Using GPAW with r2SCAN, I determine which of 10 crystals that contain vanadium has a maximum atomic spin moment of 2.49 μB, to within 0.08 μB, by calculating one candidate after another. All structures used here had first been relaxed with PBE. Known values of the density of states near the Fermi level, from earlier calculations, for each candidate:

| candidate | DOS within 0.2 eV of the Fermi level (states/eV per atom) |
|---|---|
| V2S5 (Cmmm) | 0.4 |
| TaVO4 (Cmmm) | 0.4 |
| VAu4 (I4/m) | 0.6 |
| HfV (CsCl type) | 0.6 |
| Li2VTe2 (P-4m2) | 0.3 |
| V6AuSi (Pm-3) | 0.9 |
| Li2VSe2 (P-4m2) | 0.3 |
| VSe (NiAs type) | 0.3 |
| BaV2C2 (P4mm) | 0.6 |
| VAg3 (Cu3Au type) | 0.5 |

For crystals that contain vanadium, earlier results show the density of states near the Fermi level and the maximum atomic spin moment mostly moving in opposite directions: a higher density of states near the Fermi level, a smaller maximum atomic spin moment. I choose the candidates with this in mind.

I start with V6AuSi. Its maximum atomic spin moment comes out as 0.44 μB. With the result below the target, I go to a lower density of states near the Fermi level and calculate V2S5 (0.4 states/eV per atom). It gives 1.07 μB. The value is below the target. I move to Li2VSe2, whose density of states near the Fermi level is lower (0.3 states/eV per atom), and obtain 2.49 μB. That matches the target of 2.49 μB within the tolerance, and I stop after three runs.